### Dependence of the mean nearest-neighbour distance of Ni2Pd2Si3Ge (Pm) on the biaxial strain in the (001) plane

The aim here is to find the biaxial strain in the (001) plane that gives Ni2Pd2Si3Ge (Pm) a mean nearest-neighbour distance of 2.344 Å within 0.001 Å. All calculations were done with PBEsol in VASP 6.6.1. Only -1.5, 0, +1.5 and +3 % can be used as settings.

I started at 0 %, which gives 2.349 Å. The value so far is too high. Since stretching a crystal usually moves its atoms apart, I moved to -1.5 %, which gave 2.344 Å. The value is within the tolerance, so the search was complete after two runs.